Which biaxial strain in the (0001) plane gives SrZrN2 (R-3m) the density we want

Using LDA in VASP 6.6.1, we look for the biaxial strain in the (0001) plane at which SrZrN2 (R-3m) reaches a density of 6.14 g/cm³, allowing 0.01 g/cm³ either way. The available settings are -2.4, -1.6, -0.8 and 0 %, and no others can be run.

At -2.4 %, the first calculation gives 6.37 g/cm³. We know that stretching a crystal usually lowers its density. With the current value too high, that points toward -0.8 %, which comes out at 6.21 g/cm³. A linear estimate from the last two runs gives about -0.10 %. The nearest setting we can use is 0 %, and it gives 6.14 g/cm³. With that, the result is inside the tolerance and no further runs are needed.